### Screening crystals that contain indium for a given formation energy

The aim is to find, among 11 crystals that contain indium, one with a formation energy of -1.1006 eV/atom to within 0.0400 eV/atom. Each candidate is calculated in turn with PBEsol in VASP. Earlier calculations already provide the mean nearest-neighbour distance for every candidate, listed here.

| candidate | mean nearest-neighbour distance (Å) |
|---|---|
| BeInN (P2_1/c) | 1.879 |
| Al3InN4 (P6_3mc) | 1.928 |
| InCu2 (I4/mmm) | 2.594 |
| Ga4InSb4As (R3m) | 2.629 |
| AlIn4AsP4 (R3m) | 2.500 |
| Al2Ga3InAs4P2 (Pm) | 2.411 |
| Li2In2Te3S (C2) | 2.557 |
| Mg2In4SbAs (Cc) | 2.824 |
| ScTaInC (P-6m2) | 2.416 |
| InAsO4 (I4_1/a) | 1.807 |
| Ga4In4BiSb3As4 (R3m) | 2.554 |

Earlier results for crystals that contain indium show that those with a larger mean nearest-neighbour distance mostly have a higher formation energy. This guides the choice of candidates. We begin with InAsO4, which gives -1.4543 eV/atom. To raise the value, the next candidate has a larger mean nearest-neighbour distance. This is Al3InN4 at 1.928 Å, giving -1.1141 eV/atom. This crystal falls within the tolerance and is therefore the match. The search took two runs.